### CdSe (rock salt): adjusting strain along [111] under uniaxial stress to reach a given volume per atom

The question is which strain along [111] under uniaxial stress gives CdSe (rock salt) a volume per atom of 22.69 Å³, allowing a deviation of 0.01 Å³. I answer it with SIESTA 5.4.2, at the PBEsol level. For this question I am restricted to runs at 0, +1.2, +2.4 and +3.6 %.

I start at 0 % and obtain 22.52 Å³. The value so far is too low. Since stretching a crystal usually gives it more volume, I move to +1.2 %, which gives 22.60 Å³. Drawing a straight line through the two latest results, I expect the target at roughly +2.5 %. The nearest setting I can use is +2.4 %. It gives 22.69 Å³. With this value inside the tolerance, the search is complete after three runs.